The question addressed here is at which strain along [001] under uniaxial stress the uniaxial stress of WO3 (ReO3 type) comes to 7.94 GPa, allowing a deviation of 0.90 GPa. Calculations with MACE-MPA-0, run in MACE, are used to answer it. The settings available for runs are -2, -1, +1 and +2 %, and each run uses exactly one of them.

The initial run is made at −1 % and gives −5.58 GPa. The result up to here was too low. Given that more stretching needs more tensile stress, the appropriate next setting was +1 %, and it gave 5.07 GPa.

According to a linear estimate based on the last two runs, the target is reached at about +1.5 %. The nearest available setting is +2 %, where the result is 9.72 GPa. Although the target of 7.94 GPa lies between the results of +1 % and +2 %, which are neighbours among the available settings, neither result is within the tolerance, so no setting was found. Of the two, +2 % is closer, at 9.72 GPa, and a straight line through both results reaches the target near +1.6 %.